To identify the biaxial strain in its plane giving a mean nearest-neighbour distance of 2.617 Å (tolerance 0.002 Å) for SnS2 (single layer), we performed PBE calculations in VASP 6.6.1 at several settings. Runs are available at 0, +1, +2 and +4 % and at no other settings.

Starting at 0 %, we obtain 2.596 Å. Given that stretching a crystal usually moves its atoms apart, and that the value found so far is too low, the search continues at +1 %. The result there is 2.606 Å. From the last two runs, a linear estimate puts the target at approximately +2.1 %. At +2 %, the closest available setting, the value is 2.617 Å. This meets the target within the tolerance, and the search is therefore complete.